Target: an electron affinity of 2.06 eV for BaSe (rock salt), within 0.02 eV. Calculations with r2SCAN+D3(BJ) in GPAW search over thickness of a film with (001) faces. Available settings for runs: 6.7, 10, 13.3 and 16.7 Å, and none in between.

Starting at 6.7 Å gives 1.84 eV. The first run used the extreme setting and gave a value that is too low, so only settings on one side remain. The next is 13.3 Å, which gives 2.12 eV.

One side of the target is at 6.7 Å, the other at 13.3 Å. The run at 10 Å, between them, gives 2.06 eV. That meets the target of 2.06 eV within tolerance. The search stops here, after three runs.